# Screening crystals that contain germanium for a target mean nearest-neighbour distance

The 11 crystals that contain germanium are searched for a mean nearest-neighbour distance of 2.1994 Å, within 0.0200 Å, by calculating one candidate at a time with r2SCAN+rVV10 in the unnamed plane-wave code.

The mean atomic mass of each candidate is already known:

| candidate | mean atomic mass (u) |
|---|---|
| MnNi4Ge3 (Im-3m) | 63.45 |
| RuGe (Pnma) | 86.85 |
| GePbSe2 (P2_1/m) | 109.44 |
| Si3Ge2PbC2 (P3m1) | 57.59 |
| Ni2SiGe (Pmc2_1) | 54.53 |
| Zr3Si4Ge4C3 (R3m) | 50.90 |
| NiIrGe2 (Pmc2_1) | 99.04 |
| ZrCuGe2 (P4/nmm) | 75.01 |
| ZrHfSiGeO8 (I-4) | 41.54 |
| SiGe2C (P-6m2) | 46.34 |
| Ge2Sn2TeSe2S (Pm) | 87.54 |

The choice is guided by earlier results for crystals that contain germanium: where the mean atomic mass is higher, the mean nearest-neighbour distance is mostly larger as well.

1. First candidate: RuGe, giving 2.4902 Å.
2. Too high. Next is MnNi4Ge3, whose mean atomic mass is lower at 63.45 u, giving 2.5040 Å.
3. With MnNi4Ge3, the result moves away from the target despite its mean atomic mass. The search proceeds. Since the value is too high, the search moves to a lower mean atomic mass: ZrHfSiGeO8 (41.54 u), giving 1.7795 Å.
4. By a straight line through the last two results, the target lies at a mean atomic mass of about 54.24 u. Ni2SiGe (54.53 u) is nearest and yields 2.2862 Å.
5. The last two results, joined by a straight line, reach the target at a mean atomic mass of about 52.30 u. Of the remaining crystals, Zr3Si4Ge4C3 with 50.90 u is closest. It gives 2.1905 Å.

Zr3Si4Ge4C3 meets the target of 2.1994 Å with 2.1905 Å, after five runs.